Search for a wanted density of states near the Fermi level among crystals with the Heusler structure that contain ruthenium

Among 8 crystals with the Heusler structure that contain ruthenium, the task is to find one with a density of states near the Fermi level of 1.04 states/eV per atom, within 0.04 states/eV per atom. The density of states near the Fermi level is calculated with PBEsol in Elk 10.4.9, one candidate at a time. The structures used here come from an earlier relaxation with PBE. For each candidate, the mean atomic mass is already known and is given in the following table.

```
candidate	mean atomic mass (u)
TiAlRu2	69.25
Al2NiRu	53.43
Al2RhRu	64.49
TaAgRu2	122.74
NbAlRu2	80.51
NbAgRu2	100.73
TiAgRu2	89.47
AlRu2Mo	81.27
```

For crystals with the Heusler structure that contain ruthenium, earlier results indicate that the density of states near the Fermi level is mostly higher where the mean atomic mass is higher. The choice of candidates follows this trend. Starting with NbAlRu2, the calculated density of states near the Fermi level is 0.07 states/eV per atom. The result is below the target. We therefore move to a crystal with a higher mean atomic mass, namely NbAgRu2 (100.73 u), which gives 1.31 states/eV per atom. A linear estimate puts the target at a mean atomic mass of about 96.33 u. Of the remaining crystals, TiAgRu2 comes closest with 89.47 u, and its calculation gives 1.03 states/eV per atom. The result lies within the tolerance, which makes this the crystal the search set out to find.